**Search among crystals of space group P3_121 for a chosen band gap**

Among 8 crystals of space group P3_121, one is sought whose band gap lies within 0.20 eV of 2.48 eV. Candidates are calculated one after the other, using HSE06@PBE in GPAW 26.7.0. PBE was used for the preceding structure relaxation.

Each candidate is listed below with its mean atomic mass, which is already known.

| candidate | mean atomic mass (u) |
|---|---|
| GaSbO4 | 42.6 |
| BeF2 | 15.7 |
| BeCl2 | 26.6 |
| BeH2 | 3.7 |
| AlPO4 | 20.3 |
| BeBr2 | 56.3 |
| GaPO4 | 27.4 |
| GaBiO4 | 57.1 |

Within crystals of space group P3_121, the band gap is mostly smaller where the mean atomic mass is higher. Earlier results show this trend. It guides which candidate comes next.

The search starts with GaSbO4. The result is 3.89 eV.

Too high. BeBr2 is chosen next for its higher mean atomic mass of 56.3 u. The result is 6.22 eV.

The result for BeBr2 moved away from the target, against the rule of thumb. The mean atomic mass is not all that counts. A result above the target calls for a crystal with a higher mean atomic mass. The next candidate, GaBiO4 (57.1 u), gives 2.42 eV.

The search ends with this crystal, after three runs. Its result is within the tolerance.